This entry records a search among 11 crystals that contain gallium for one with a shear modulus of 70.5 GPa, to within 4.0 GPa. Candidates are calculated one after another using PET-OMAD-S in UPET.

From previous calculations, the following values of the mean nearest-neighbour distance are known for the candidates.

| candidate | mean nearest-neighbour distance (Å) |
|---|---|
| Al2Ga3InN6 (Cm) | 1.9286 |
| AlGa4InN6 (P3) | 1.9386 |
| Al2GaInSe6 (R3) | 2.5481 |
| Al3GaO6 (R3) | 1.8736 |
| Ga2HgTe4 (I-42m) | 2.6752 |
| GaInSb2 (R-3m) | 2.8908 |
| GaCu6Pb (Pmm2) | 2.5381 |
| Al2Ga2InSb5 (Cm) | 2.6680 |
| GaInHgTe4 (I-4) | 2.6966 |
| Al2GaAs3 (Cc) | 2.4566 |
| GaAlN2 (Cm) | 1.9059 |

For crystals that contain gallium, previous results indicate that the shear modulus is mostly lower when the mean nearest-neighbour distance is larger. This is used to order the candidates. Starting with GaCu6Pb, the result was 34.9 GPa. The result falls short of the target. The next candidate is therefore Al2GaAs3, whose mean nearest-neighbour distance is smaller at 2.4566 Å. Its result was 36.5 GPa. Too low. Following the rule of thumb, AlGa4InN6 was chosen next for its smaller mean nearest-neighbour distance of 1.9386 Å, and it gave 91.3 GPa. The search ends here without a match. On the results so far and the rule that guided the search, the wanted crystal should have a mean nearest-neighbour distance between 1.9386 Å and 2.4566 Å, yet none of the untried candidates falls in that range. The closest result was that of AlGa4InN6, at 91.3 GPa.